This search fixes the share of Hf replaced by Zr for which Hf4NbC3N2 (Imm2) reaches a density of 7.118 g/cm³, give or take 0.300 g/cm³. Calculations: PBEsol, VASP 6.6.1. The only settings we can calculate are 0, 25, 50, 75 and 100 %.

First run at 0 %: 12.428 g/cm³. Since the first run already uses an extreme setting and its value is too high, the search can only move one way. 50 % is next and gives 9.780 g/cm³. The trend is right but the step too small. We push on to 75 % and obtain 8.471 g/cm³. Right direction, too short a step. The next run at 100 % gives 7.205 g/cm³. This meets the target of 7.118 g/cm³, so no further runs are needed.